Tuning the density of MgZnW2O8 (P2) by biaxial strain in the (001) plane

For MgZnW2O8 (P2) I look for the biaxial strain in the (001) plane that brings the density to 6.904 g/cm³ within 0.020 g/cm³. The runs are MACE-MPA-0 calculations done in MACE. The available settings are limited to -2, -1, 0, +1 and +2 %. No other settings can be run.

Beginning with 0 %, I get 7.008 g/cm³.
With the value too high at this point, I use the fact that stretching a crystal usually lowers its density. Accordingly I run +2 % next, which gives 6.830 g/cm³.
A linear estimate from the last two runs puts the target near +1.2 %. I run at +1 %, the closest available setting, and get 6.918 g/cm³.
This result lies close enough to 6.904 g/cm³, and the search ends after three runs.